The search is for a crystal among 13 crystals that contain lithium whose formation energy is -3.079 eV/atom, within 0.100 eV/atom. Candidates are calculated one at a time with PW91 in SIESTA.

For each candidate the mean nearest-neighbour distance is already known from earlier work of this kind and appears in the table that follows.

\begin{tabular}{lrr}
\hline
candidate & structure & mean nearest-neighbour distance (Å) \\
\hline
Li4Zr3Ti & I4mm & 2.99 \\
Li4H3BrO3 & P2\_1/m & 1.49 \\
Li2TaNbO6 & R-3 & 2.00 \\
Li2InNi & F-43m & 2.69 \\
Sr3LiTaO6 & R-3c & 2.17 \\
Li5Sn2 & R-3m & 2.81 \\
Li4ZrTi3 & I4mm & 2.87 \\
LiSbS2 & P2\_1/m & 2.57 \\
LiInO & P4/mmm & 2.19 \\
Li2Al3AuO6 & C2/m & 1.90 \\
LiZnAlF6 & P312 & 1.89 \\
Li4AgCl5 & Immm & 2.57 \\
Li2MgSb & P6\_3/mmc & 2.80 \\
\hline
\end{tabular}

Since earlier results for crystals that contain lithium mostly pair a larger mean nearest-neighbour distance with a higher formation energy, the candidates are chosen accordingly.

The calculation for the first candidate, Li2TaNbO6, yields -2.739 eV/atom.

The value exceeds the target, so the search moves to a smaller mean nearest-neighbour distance, taking LiZnAlF6 (1.89 Å). Its result is -3.137 eV/atom.

This crystal is therefore the one sought, and the search ends.